Finding the strain along [0001] under uniaxial stress that gives Zn4CdSe4S (R3m) a chosen uniaxial stress

We want to find the strain along [0001] under uniaxial stress at which Zn4CdSe4S (R3m) has a uniaxial stress of -1.3 GPa, give or take 0.1 GPa. To get there we run PBE calculations in SIESTA. The list of possible settings is short: -1.5, -0.75, +0.75 and +1.5 %. Nothing outside that list can be run.

Starting at -0.75 %, we get -0.6 GPa. Here the physics tells us where to go: more stretching needs more tensile stress. Our value is too high, so we step to -1.5 % and get -1.3 GPa. That falls within the tolerance, so we are done.